Which of 8 crystals of space group P3m1 has a mean nearest-neighbour distance of 2.470 Å, within 0.020 Å? The mean nearest-neighbour distance is calculated with vdW-DF2 in SIESTA, one candidate at a time.

The following table gives the known mean atomic mass for each candidate.

<table>
<tr><th>candidate</th><th>mean atomic mass (u)</th></tr>
<tr><td>La2LuScO6</td><td>59</td></tr>
<tr><td>ScAlN2</td><td>25</td></tr>
<tr><td>GaAlN2</td><td>31</td></tr>
<tr><td>MgZn3Se2S2</td><td>55</td></tr>
<tr><td>HfTi2CN2</td><td>52</td></tr>
<tr><td>Zn3HgSe2S2</td><td>77</td></tr>
<tr><td>Zn3CdSe2S2</td><td>66</td></tr>
<tr><td>GaSbN2</td><td>55</td></tr>
</table>

Earlier results for crystals of space group P3m1 show that those with a higher mean atomic mass mostly have a larger mean nearest-neighbour distance. This guides the choice. For the first candidate, ScAlN2, the calculation gives 1.986 Å. The value falls short of the target, which points to a crystal with a higher mean atomic mass. La2LuScO6 has 59 u, and its calculation gives 2.284 Å. Too low. A higher mean atomic mass should help, so the next candidate is Zn3HgSe2S2, with a mean atomic mass of 77 u. It gives 2.489 Å. Since this result lies within the tolerance, this crystal is the one sought.